Strain along [010] under uniaxial stress required for a target density in Sc5InN6 (P2/m)

At which strain along [010] under uniaxial stress does the density of Sc5InN6 (P2/m) come to 5.12 g/cm³, within 0.01 g/cm³? Calculations with r2SCAN in the unnamed plane-wave code answer this. Runs are possible at -2, -1, 0, +1 and +2 % and at no other setting.

Starting at 0 %, the calculation gives 5.06 g/cm³. So far the result is too low. It is known that stretching a crystal usually lowers its density, and this points to -1 % as the next setting. That run gives 5.09 g/cm³. From the last two runs, a linear estimate places the target near -2.0 %. The run at -2 %, the nearest available setting, gives 5.12 g/cm³. That result is close enough to 5.12 g/cm³, and the search stops.